The question was at which biaxial strain in the (001) plane the band gap of Ti2SnPb3O9 (P4mm) would be 1.691 eV, with a tolerance of 0.004 eV. It was answered by runs with PBE in CP2K. The crystal structures had been relaxed beforehand with PBEsol. Only the settings -1.5, -0.75, 0, +0.75 and +1.5 % were open to calculation.

At 0 %, the starting point, the result was 1.678 eV.

With the result too low and no direction yet known, the next run was placed at -1.5 %. It gave 1.614 eV.

That step had been in the wrong direction, and the search turned to +0.75 %, where the result was 1.689 eV.

With this value inside the tolerance, the search was complete after three runs.

A record of all runs, kept in the order in which they were made, follows.

```
strain (%)  band gap (eV)
0                   1.678
-1.5                1.614
0.75                1.689
```